Among 14 crystals that contain titanium, I looked for one with a density of 6.9 g/cm³, within 0.1 g/cm³, calculating the density with MACE-MPA-0 in MACE for one candidate at a time. Below is the mean atomic mass of every candidate, which did not need to be calculated:

\begin{tabular}{lr}
\hline
candidate & mean atomic mass (u) \\
\hline
Sr2ZrTiO6 (Pmm2) & 41.03 \\
SrTiO3 (P6\_3/mmc) & 36.70 \\
TiCu (P4/nmm) & 55.71 \\
TiTaSn2O6 (P4/mmm) & 56.22 \\
TiSiO4 (P321) & 23.32 \\
Ti7TaC4 (R3m) & 47.01 \\
TiCrC (P3m1) & 37.29 \\
Mg2TiO4 (Imma) & 22.92 \\
TiW3Si2C6 (P31m) & 60.64 \\
HfTiTe4 (Cmmm) & 122.79 \\
TiGe2O6 (I4/mmm) & 32.12 \\
Ti3Si (P4\_2/n) & 42.92 \\
SrCaTi2O6 (R3) & 31.94 \\
Sr3Ti2SnO9 (P4/mmm) & 41.42 \\
\hline
\end{tabular}

The search was guided by a trend seen in earlier results for crystals that contain titanium, namely that a higher mean atomic mass mostly comes with a higher density. The first calculation, for TiTaSn2O6, gave 7.1 g/cm³. This value is too high. A lower mean atomic mass was called for, so I chose Ti7TaC4, at 47.01 u, which gave 5.8 g/cm³. On a straight line through the two latest results, the target corresponds to a mean atomic mass of about 54.80 u. Among the remaining crystals, TiCu is closest at 55.71 u. It gave 6.4 g/cm³. I regret that the search ended without finding a crystal that meets the requirement. By the rule that guided it and by the results obtained, the mean atomic mass of the wanted crystal should fall between 55.71 u and 56.22 u. No untried candidate lies in that interval. Of all the crystals computed, TiTaSn2O6 came closest, with 7.1 g/cm³.